To find a crystal with a minimum direct gap of 2.75 eV, within 0.07 eV, candidates from a set of 8 crystals of space group P-6m2 are calculated one by one. The calculations use PBE0@PBE in GPAW. The geometries were not relaxed with the method used for the values here, but with r2SCAN+D3(BJ).

Below, the candidates are listed with their mean atomic mass, which did not need to be calculated for the search.

```
candidate  mean atomic mass (u)
In2SeS                     85.2
InSe                       96.9
MoSnS4                     57.1
Ga2SeS                     62.6
GaSe                       74.3
AlSe                       53.0
WMoS4                      68.0
Al2SeS                     41.2
```

Among crystals of space group P-6m2, earlier results suggest that the minimum direct gap mostly falls as the mean atomic mass rises. The search uses this to choose the next candidate. For the first candidate, Al2SeS, the calculation gives 3.78 eV. That is above the target. The next candidate therefore has a higher mean atomic mass: WMoS4, at 68.0 u, which gives 2.75 eV. It matches the target of 2.75 eV, so the search ends here.